Finding the biaxial strain in the (11-20) plane that gives MgAl2C2 (P-3m1) a set band gap

At which biaxial strain in the (11-20) plane does the band gap of MgAl2C2 (P-3m1) come to 1.537 eV, within 0.009 eV? We find out with LDA in GPAW. The runs exist for -2.4, -1.6, -0.8 and 0 %, and for no other settings.

We begin with 0 %. This gives 1.728 eV. The first run used a setting at one end of the range and gave a value that is too high. Only settings on one side remain. The next run therefore uses −0.8 %, which gives 1.687 eV.

We are closer but not there. So we continue to −1.6 % and get 1.622 eV. A straight line through the last two runs reaches the target at about −2.65 %. The nearest available setting is −2.4 %. It gives 1.541 eV. The result is within the tolerance, so no further run is needed.